A work function of 4.593 eV, within 0.030 eV, is to be found among 11 films with (110) faces that contain copper. Calculations with PBEsol in the unnamed plane-wave code are carried out for one candidate at a time.

Values of the mean nearest-neighbour distance are available from earlier calculations for all candidates and are summarised in the following table.

```
candidate           crystal structure                    film  mean nearest-neighbour distance (Å)
Al4Ni5Cu(110)                  P4/mmm                   6.1 Å                                2.404
TaAlCu2(110)                   P4/mmm                   6.1 Å                                2.531
Hf4CuAu(110)                        –  9 Å, Cu at the surface                                2.748
Al2CoCu(110)                   P4/mmm                   4.0 Å                                2.471
Al2NiCu(110)                   P4/mmm                  10.2 Å                                2.465
SrCu2Sb2(110)                  P4/nmm                   9.0 Å                                2.701
Mn2FeCuPd2Si2(110)                  –  8 Å, Cu at the surface                                2.467
Cu2AuSn3(110)                    C2/m                   8.2 Å                                2.600
CoCu2(110)                     I4/mmm                   6.9 Å                                2.392
Cu4SeO(110)                     P-43m                   9.9 Å                                1.968
ZnCuO2(110)                      Pmma                   6.0 Å                                1.885
```

The selection makes use of the observation, from earlier results for films with (110) faces that contain copper, that a larger mean nearest-neighbour distance is mostly accompanied by a smaller work function.

1. A value of 4.454 eV results for TaAlCu2(110), the first candidate.
2. This result is too low, so a crystal with a smaller mean nearest-neighbour distance is taken next: Al4Ni5Cu(110), with a mean nearest-neighbour distance of 2.404 Å. It gives 4.838 eV.
3. A straight line through the last two points meets the target at a mean nearest-neighbour distance of about 2.485 Å. The candidate nearest to this among those left is Al2CoCu(110) (2.471 Å), which gives 4.759 eV.

After three runs, the search was ended without a match. On the basis of the results obtained and the rule that guided the search, the wanted crystal would be expected to have a mean nearest-neighbour distance between 2.471 Å and 2.531 Å, but none of the untried candidates falls in that interval. The closest result was obtained for TaAlCu2(110), with 4.454 eV.